The question taken up next concerns HfSnSe4 (single layer): which share of Se replaced by S gives it a work function of 6.196 eV, to within 0.020 eV? It is settled by calculations with PBEsol in Quantum ESPRESSO. Calculations are available at 0, 37.5, 50 and 75 % and at no other settings.

A first calculation is made at 50 % and returns 6.111 eV.

Because one result cannot indicate the direction, and this one lies below the target, a second point at 0 % is calculated. It comes out at 5.822 eV.

The linear estimate from the last two runs is about 65 %, and the nearest available setting, 75 %, yields 6.208 eV.

Since this falls within the tolerance, the search is complete.